### Finding the right biaxial strain in the (10-10) plane for a chosen density in HgS (P3_221)

We want the biaxial strain in the (10-10) plane at which HgS (P3_221) has a density of 8.068 g/cm³, to within 0.009 g/cm³, and we find it with PET-MAD-S 1.6+D3(BJ) calculations in UPET. Only -2.25, -1.5, -0.75 and 0 % are available as settings for the runs.

We start at -2.25 % and get 8.252 g/cm³. The value so far is too high. Since stretching a crystal usually lowers its density, the next setting to try is -0.75 %, which gives 8.123 g/cm³. A straight line through the last two runs reaches the target at about -0.11 %. The nearest available setting is 0 %, which gives 8.070 g/cm³. That is close enough, and the search ends.

All of the runs mentioned so far are collected below, in the order they were done.

```json
[
  {"strain (%)": -2.25, "density (g/cm³)": 8.252},
  {"strain (%)": -0.75, "density (g/cm³)": 8.123},
  {"strain (%)": 0, "density (g/cm³)": 8.070}
]
```